The task is to identify, among 9 crystals that contain titanium, a crystal whose formation energy equals -0.55 eV/atom within 0.10 eV/atom. Calculations are performed with LDA in VASP 6.6.1 for one candidate at a time. The starting point is the volume per atom of the candidates, taken from earlier calculations and given in the following table.

```
candidate           volume per atom (Å³)
Ti2NiPtSi4 (Pm)                     14.2
TiTaSi2Ge2 (F222)                   14.6
La2TiRuO6 (Fm-3m)                   11.7
NaTi2BiO6 (P4mm)                    11.7
TiTa5Al2C4 (P3m1)                   12.8
Ca2TiMnO6 (P4/mmm)                  10.5
Ti3VC4 (I4/mmm)                      9.4
TiFeCoRe (P4mm)                     12.2
TiMo (CsCl type)                    14.9
```

Earlier results for crystals that contain titanium show that those with a larger volume per atom mostly also have a higher formation energy, and this guides the choice of the next candidate.

1. The first candidate is La2TiRuO6, for which the formation energy comes out as -3.13 eV/atom.
2. To raise the value toward the target, a crystal with a larger volume per atom is chosen next: TiMo, at 14.9 Å³, which gives -0.08 eV/atom.
3. By a straight line through the last two results, the target lies near a volume per atom of 14.4 Å³. TiTaSi2Ge2 comes closest among the rest (14.6 Å³) and gives -0.49 eV/atom.

Since the value falls inside the tolerance, the search ends here with this crystal as the one sought.